Among crystals of four elements: which crystal has the maximum zone-centre phonon frequency without LO shift we need

We have 9 crystals of four elements to choose from. We want one with a maximum zone-centre phonon frequency without LO shift of 970.7 cm⁻¹, give or take 20.0 cm⁻¹. Each candidate is calculated in turn with PET-OMat-S in UPET. From earlier calculations, each candidate has a known bulk modulus. The table collects them.

| candidate | structure | bulk modulus (GPa) |
|---|---|---|
| Ni2AsPS2 | P2_1 | 106 |
| Al3Ga3As2N4 | Pmm2 | 118 |
| K2ZrWO6 | P4/mmm | 146 |
| La2AlFeO6 | P4/mmm | 128 |
| TaV2CrC4 | C2/m | 251 |
| ScMn2BiO6 | R3 | 126 |
| Al4As2PN | Cm | 85 |
| Ni3CuAu2Sn6 | P-3m1 | 92 |
| FeCuBC | Amm2 | 160 |

Earlier results for crystals of four elements show that those with a higher bulk modulus mostly have a higher maximum zone-centre phonon frequency without LO shift. We use this to guide the choice. We start with Al3Ga3As2N4. The result is 604.5 cm⁻¹. Too low. The next candidate should have a higher bulk modulus. We choose FeCuBC, whose bulk modulus is 160 GPa, and get 981.5 cm⁻¹. It meets the target within the tolerance. We have found our crystal.